### Search over biaxial strain in the (001) plane for a chosen volume per atom of Cd6HgPbSe8 (Pm)

At which biaxial strain in the (001) plane does the volume per atom of Cd6HgPbSe8 (Pm) come to 29.47 Å³, within 0.02 Å³? The search answers this with PBEsol calculations in VASP. Calculations are available only at 0, +0.5, +1 and +1.5 %.

The first run is at +0.5 %. It gives 29.62 Å³. A result that is too high calls for a change of setting. The change is chosen because stretching a crystal usually gives it more volume. 0 % is taken next. It yields 29.47 Å³. This value is close enough to the target. The search is complete.